The question is which of 13 crystals that contain aluminium has a bulk modulus of 69.09 GPa, within 5.00 GPa. We calculate the bulk modulus for one candidate at a time, with PET-OMat-S in UPET. Earlier calculations already give the formation energy for every candidate. These values are collected in the following table.

| candidate | formation energy (eV/atom) |
|---|---|
| Ti4Al3Si4Ge (C2) | −0.418 |
| YScAlGaN4 (Pm) | −1.233 |
| Ti8Al2C3N3 (P3m1) | −1.169 |
| Al3Ga3BiAs5 (P3m1) | −0.280 |
| Al2Ni3Pt3 (Pmmm) | −0.623 |
| AlIn4As5 (Cm) | −0.276 |
| V3Al2N (P4_132) | −0.643 |
| AlGa5As2P4 (Cm) | −0.415 |
| Al5GaSb4AsP (Pm) | −0.242 |
| Ti4AlPbC2 (P-6m2) | −0.654 |
| AlGa3Sb2As2 (P3m1) | −0.208 |
| AlGa2InSb3As (Cm) | −0.162 |
| Al3Ga2As2N3 (Cm) | −0.539 |

The choice is guided by earlier results for crystals that contain aluminium. In those, crystals with a higher formation energy mostly show a lower bulk modulus. Run 1: Ti8Al2C3N3, which gives 178.09 GPa. Too high. The next candidate should have a higher formation energy, so we take Al3Ga2As2N3, whose formation energy is −0.539 eV/atom. Result: 82.96 GPa. Linear estimate from the last two points: a formation energy of about −0.447 eV/atom. The closest remaining candidate is Ti4Al3Si4Ge, at −0.418 eV/atom, and it yields 117.47 GPa. Against expectation, the value for Ti4Al3Si4Ge moved away from the target. We keep in mind that the formation energy is only a rough guide and carry on. Since we are above the target, we move to a higher formation energy. AlGa2InSb3As, at −0.162 eV/atom, gives 45.84 GPa. A straight line through the last two results puts the target at a formation energy of about −0.245 eV/atom. Of the remaining candidates, Al5GaSb4AsP (−0.242 eV/atom) comes nearest. It gives 54.87 GPa. The last two results, on a straight line, point to a formation energy of roughly −0.368 eV/atom. Among those left, AlGa5As2P4 is closest (−0.415 eV/atom). Result: 71.03 GPa. The search is complete: this is the crystal we were after, found after six runs.